Using UPET 0.3.1 with PET-OMAD-S, runs at several values of the biaxial strain in its plane are made until the mean nearest-neighbour distance of ZnWO4 (single layer) is within 0.001 Å of 1.847 Å. Runs are available only at the following settings: -1, 0, +1 and +2 %.

A first run at 0 % yields 1.852 Å. So far the result is too high. It is known that stretching a crystal usually moves its atoms apart, which points the search toward -1 %. That run gives 1.846 Å. That falls within the tolerance, which completes the search in two runs. By interpolation between the runs, 1.847 Å exactly corresponds to about -0.83 %.